Which of 9 crystals that contain nickel has a density of 7.775 g/cm³, within 0.100 g/cm³? Candidates are calculated one by one with PBEsol in VASP 6.6.1. Candidates with their known mean atomic mass:

| candidate | mean atomic mass (u) |
|---|---|
| MnInNi2 (Heusler) | 71.79 |
| NbNi (R-3m) | 75.80 |
| SrVNiAs2 (I-4m2) | 69.42 |
| Ti4Co4NiRu (P4/mmm) | 58.70 |
| CoNiSi4 (P4/mmm) | 38.33 |
| FeNiB (Fmmm) | 41.78 |
| MnNiSn (P6_3/mmc) | 77.45 |
| Ni3Cu2SbO8 (R-3m) | 39.49 |
| AlNi3 (P6_3/mmc) | 50.77 |

The choice follows a trend seen before in crystals that contain nickel. A higher mean atomic mass there mostly means a higher density.

Run 1, MnNiSn: 8.947 g/cm³. The result is above target, so Ti4Co4NiRu, with a lower mean atomic mass of 58.70 u, is next. It gives 7.873 g/cm³. This crystal meets the target within tolerance. The search stops here.